Search over share of Ti replaced by Zr for a target Debye temperature of TiOs (CsCl type)

The task is to find the share of Ti replaced by Zr at which TiOs (CsCl type) has a Debye temperature of 403.1 K, within 3.0 K. The calculations use PET-OMAD-S in UPET 0.3.1. Results can be obtained at 0, 33.3, 66.7 and 100 % only.

The first run is at 66.7 % and gives 349.4 K. The value is too low. A single run gives no direction, so the next try is at 0 %. The result is 401.6 K. This meets the target of 403.1 K. The search took two runs.